# Matching a required mean nearest-neighbour distance among crystals of four elements

Goal: a mean nearest-neighbour distance of 2.027 Å, within 0.030 Å, among 12 crystals of four elements. Candidates are run singly with PET-MAD-S 1.6 in UPET 0.3.1.

The candidates, with their known mean atomic mass:

| candidate | structure | mean atomic mass (u) |
|---|---|---|
| Zr2HfTiSi4 | P2_1 | 65 |
| AlAgW2O8 | C2/c | 53 |
| Al2In4Sb3As3 | Cm | 92 |
| YAl4GaN6 | Cm | 29 |
| Ba2LaNbO6 | Fm-3m | 60 |
| TiAlCN | P3m1 | 25 |
| Hf2Ti2CN3 | R-3m | 63 |
| TiAlPdAs | Pmn2_1 | 64 |
| TaMo2CN2 | P-6m2 | 69 |
| Lu2GaInSe6 | P-3m1 | 101 |
| Ba2BiSbS6 | C2/m | 80 |
| HgSnTeSe | Ima2 | 131 |

Among crystals of four elements, a higher mean atomic mass has mostly gone with a larger mean nearest-neighbour distance in earlier results. The search uses this to choose candidates. The search starts with Zr2HfTiSi4: mean nearest-neighbour distance is 2.542 Å. The result is above target. Next is TiAlCN, with a lower mean atomic mass of 25 u, giving 2.015 Å. With this result inside the tolerance, this crystal is the answer. The search ends.